Problem: at which biaxial strain in the (0001) plane does the density of Mg4Zn3O7 (R-3m) reach 4.995 g/cm³, within 0.010 g/cm³? Calculations with rigid-ion Morse in LAMMPS answer this. Only the following settings are available for calculation: -1.2, 0, +1.2 and +2.4 %.

First run: 0 %, result 5.158 g/cm³. The value so far is too high. Since stretching a crystal usually lowers its density, the next run uses +2.4 %. It gives 4.994 g/cm³. The tolerance is met, so no further run is needed. By interpolation between the runs, 4.995 g/cm³ lies at about +2.39 %.